The task is to find the pressure at which the density of states near the Fermi level of InTe (rock salt) reaches 0.430 states/eV per atom, within 0.005 states/eV per atom. Calculations with PBE in VASP answer it. Only 0, 2, 4, 6 and 8 GPa can be used. Other settings are not available for runs.

At 0 GPa, the first calculation gives 0.507 states/eV per atom. No setting lies past the one used first. That first value was too high. The search can therefore move in one direction only. It moves to 2 GPa, which gives 0.473 states/eV per atom. The last two runs define a straight line. It meets the target near 4.5 GPa. The run is made at 4 GPa, the nearest setting, and gives 0.449 states/eV per atom. The last two runs suggest, on a straight line, a setting of about 5.6 GPa. The nearest available one is 6 GPa. At 6 GPa, the value is 0.430 states/eV per atom. The run at 6 GPa gives 0.430 states/eV per atom. That meets the target of 0.430 states/eV per atom. The search took four runs.